At which biaxial strain in the (0001) plane does Co2NiSiGe (P-6m2) reach a density of states near the Fermi level of 1.06 states/eV per atom, within 0.02 states/eV per atom? We settle this with PBE calculations done in VASP. The setup allows runs at -3, -1.5, 0, +1.5 and +3 % only, and nothing in between.

Our first calculation was done at 0 %. It gives 0.89 states/eV per atom. That is too low, and one run does not tell us which way to go, so we made a second run at -3 %. It gives 0.75 states/eV per atom. Drawing a straight line through the last two results puts the target at roughly +3.6 %. The next run was therefore at +3 %, the nearest available setting, and gives 1.07 states/eV per atom. That meets the target of 1.06 states/eV per atom within the tolerance, which ends the search after three runs.